# Crystals that contain arsenic: selection by minimum direct gap

Which of 11 crystals that contain arsenic has a minimum direct gap of 1.50 eV, within 0.06 eV? To answer this, the minimum direct gap is calculated for one candidate at a time with r2SCAN+D3(BJ) in VASP. Structural relaxation preceded the calculations and was carried out with PBEsol.

Each candidate's mean atomic mass, known beforehand, is given in the following table.

| candidate | structure | mean atomic mass (u) |
|---|---|---|
| Ga2In3As2P3 | Imm2 | 73 |
| Ba2PbAs2 | Cmc2_1 | 126 |
| Al3Sb2As | I-4m2 | 67 |
| Al2GaSb2As | Imm2 | 74 |
| Al3AsP2 | P3m1 | 36 |
| Ga5As3P2 | Cm | 64 |
| Al5As3P2 | Cm | 42 |
| Al6As5P | Cm | 47 |
| Mg4AsNCl2 | I-4m2 | 32 |
| Ga3InAs4 | Amm2 | 78 |
| Al2InAsP2 | Imm2 | 51 |

Among crystals that contain arsenic, a higher mean atomic mass has mostly gone with a smaller minimum direct gap in earlier results. The choice of candidate follows this.

First in line is Mg4AsNCl2. Its calculated minimum direct gap is 2.04 eV.

This is too high, so a crystal with a higher mean atomic mass comes next: Al2InAsP2, whose mean atomic mass is 51 u. It gives 1.53 eV.

In total two runs were needed to find the crystal that was looked for.